Using TASK in VASP 6.6.1, we calculate the band gap of 15 crystals that contain gallium one at a time until one reaches 3.6 eV, within 0.2 eV. All structures had been relaxed with r2SCAN before the properties were calculated with a different method.

The following list gives the known mean atomic mass for all candidates.

```
candidate    structure  mean atomic mass (u)
ZnAlGaO4           R3m                  32.3
Ga3InS6             P1                  51.6
ScGaO3             R3c                  32.5
GaPbBO4           Pnma                  50.2
GaInBiAs         P-4m2                 117.1
Sc4GaPt3          R-3m                 104.3
AlGa2P3           P3m1                  43.2
AlGaBiAs          P3m1                  95.2
NbGaO4           I-4m2                  37.8
GaN           wurtzite                  41.9
MnCrGa            I4mm                  58.9
AlGa5As2P4        P3m1                  54.1
AlGa2In2As5      I-4m2                  77.1
GaIn5BiP5         Pmm2                  84.0
Al3GaAsP3         Pmm2                  39.8
```

Earlier results for crystals that contain gallium show that those with a higher mean atomic mass mostly have a smaller band gap, and we use this to guide the choice of the next candidate.

1. For the first candidate, GaInBiAs, the calculation gives 0.0 eV.
2. That is too low, so the next candidate should have a lower mean atomic mass: MnCrGa, with 58.9 u, which gives 0.0 eV.
3. The result is too low, so we pick ZnAlGaO4, which has a lower mean atomic mass of 32.3 u. Its calculation gives 3.5 eV.

We have therefore found the crystal in question and can stop here.